The aim of this search is to find the biaxial strain in the (001) plane at which the minimum direct gap of Al2GaInN4 (Cm) reaches 1.811 eV, within 0.007 eV. Each run is a PBE+D3(BJ) calculation in CP2K 2026.2. The crystal structures used here were relaxed beforehand with PBE. Only the settings -1.6, -0.8, 0, +0.8 and +1.6 % can be computed.

The search starts at +0.8 %, where the result is 1.823 eV.

The result lies above the target. With only one run, the direction is not yet known, so the next run is placed at +1.6 %. It gives 1.790 eV.

Since +0.8 % and +1.6 % are neighbours among the available settings and their results bracket 1.811 eV without either being within the tolerance, no setting satisfies the search. The best available is +0.8 %, at 1.823 eV. Linear interpolation gives about +1.09 % for the target.